Tuning the Fermi velocity of V (bcc) by pressure

Question: at which pressure does the Fermi velocity of V (bcc) reach 4.3 ×10⁵ m/s, within 0.1 ×10⁵ m/s? The answer is obtained from PBE calculations in VASP 6.6.1. Calculations are available only at 0, 5, 10 and 20 GPa.

An initial calculation at 0 GPa gives 3.9 ×10⁵ m/s. Run 1 was placed at a boundary setting and returned a value below the target. All remaining candidates lie on one side of it. The next run, at 5 GPa, returned 4.0 ×10⁵ m/s. The straight line through the previous two results meets the target at roughly 20.0 GPa, so the next run is at 20 GPa, the closest setting available. It gives 4.3 ×10⁵ m/s. This meets the target within the tolerance. No further runs were made.

The table below gives every run in chronological order.

```
pressure (GPa)  mean Fermi velocity (×10⁵ m/s)
0                                          3.9
5                                          4.0
20                                         4.3
```